A band gap of 2.476 eV, within 0.400 eV, was sought among 10 crystals of space group I4/mcm by calculating one candidate at a time with G0W0@PBE in VASP 6.6.1. Relaxation of the crystal structures had been carried out with PBEsol before these calculations. The candidates are listed below together with their known mean atomic mass.

```
candidate,mean atomic mass (u)
SrTe2,114.27
KHF2,19.53
KAlTe2,80.32
GaTlSe2,108.01
AlTlSe2,97.33
SrS2,50.58
NaInTe2,98.25
SrTiO3,36.70
NaHF2,15.50
BaTe2,130.84
```

For crystals of space group I4/mcm, earlier results indicate that the band gap is mostly smaller where the mean atomic mass is higher. This was taken into account when the candidates were chosen.

The calculation for AlTlSe2, taken first, gave 1.100 eV. This result is too low, so a candidate with a lower mean atomic mass was taken next: SrS2, with a mean atomic mass of 50.58 u. It gave 2.678 eV. The result matches the target of 2.476 eV, and the search among the crystals was ended.